The mean nearest-neighbour distance of Bi2Te2Se (single layer) and the biaxial strain in its plane needed to hit the target

To see where the mean nearest-neighbour distance of Bi2Te2Se (single layer) comes to 3.0536 Å within 0.0010 Å, I varied the biaxial strain in its plane and calculated each case with r2SCAN+D3(BJ) in GPAW 26.7.0. I can't choose the setting freely. The runs can be done at 0, +0.8, +1.6 and +2.4 % and at no other values.

My first run, at 0 %, gave 3.0469 Å. The last result was too low, and since stretching a crystal usually moves its atoms apart, +1.6 % was the sensible next setting. That run gave 3.0615 Å. A linear estimate from the two latest runs gives about +0.73 %. The nearest available setting is +0.8 %, and there the result was 3.0541 Å. Close enough to the target, so I stopped here.

Listed in the order I made them, these are all the runs mentioned above.

| strain (%) | mean nearest-neighbour distance (Å) |
|---|---|
| 0 | 3.0469 |
| 1.6 | 3.0615 |
| 0.8 | 3.0541 |